ZnS (zinc blende): adjusting pressure to reach a set band gap

To find the pressure at which the band gap of ZnS (zinc blende) comes to 4.09 eV within 0.03 eV, we ran B3LYP calculations in PySCF. The structures used here had been relaxed beforehand with PBEsol. Runs were only possible at 0, 3, 6, 9 and 12 GPa.

The search began at 0 GPa. The result was 3.61 eV. After the first run at the end of the range gave too low a value, the only settings left were on one side of it. We ran 3 GPa next. The result was 3.80 eV. The last step went the right way but not far enough, so the next run was at 6 GPa, further on. It gave 3.95 eV. The last two runs, joined by a straight line, pointed to about 8.8 GPa. The next run was at 9 GPa, the nearest available setting, and gave 4.09 eV. With that, the target was met and the search was closed.

Below, the runs described so far are listed in the order they were carried out.

```
pressure (GPa)  band gap (eV)
0                        3.61
3                        3.80
6                        3.95
9                        4.09
```